### Which of the films that contain zinc has the ionisation energy I want?

The question now is which of 11 films that contain zinc has an ionisation energy of 4.99 eV, to within 0.10 eV. I calculate the ionisation energy with PBEsol in Quantum ESPRESSO 7.5, one candidate at a time. The table below lists the band gap of every candidate, taken from earlier calculations.

| candidate | crystal structure | film | band gap (eV) |
|---|---|---|---|
| ZnCd2SeS2(010) | Imm2 | 12.2 Å | 1.400 |
| ZnO(110) | zinc blende | 8.1 Å | 1.232 |
| SrZn2SbAs(11-20) | P3m1 | 6.5 Å | 0.589 |
| BaZnAsF(100) | P4/nmm | 6.3 Å | 0.616 |
| MgZnCd2S4(010) | Cm | 8.0 Å | 2.314 |
| Zn4TeSe2S(11-20) | P3m1 | 8.0 Å | 1.988 |
| HgZnTe2(11-20) | R3m | 6.7 Å | 1.063 |
| ZnCdNF(11-20) | P3m1 | 6.8 Å | 0.150 |
| K4ZnAs2(11-20) | R-3m | 14.2 Å | 0.410 |
| ZnCdSe2(11-20) | R3m | 8.3 Å | 1.565 |
| ZnCl2(100) | Pna2_1 | 6.4 Å | 4.359 |

For films that contain zinc, I know from earlier results that the ionisation energy mostly rises with the band gap. Where I need a higher ionisation energy, I pick a candidate whose band gap is larger. I start with ZnCd2SeS2(010), whose ionisation energy comes out at 5.72 eV. That is too high, so I turn to a crystal with a smaller band gap: BaZnAsF(100), at 0.616 eV. It gives 3.50 eV. From a linear estimate based on the last two results, the target should lie near a band gap of 1.142 eV. The closest remaining candidate is HgZnTe2(11-20) (1.063 eV). It gives 5.06 eV. The result for HgZnTe2(11-20) is 5.06 eV, which meets the target of 4.99 eV after three runs.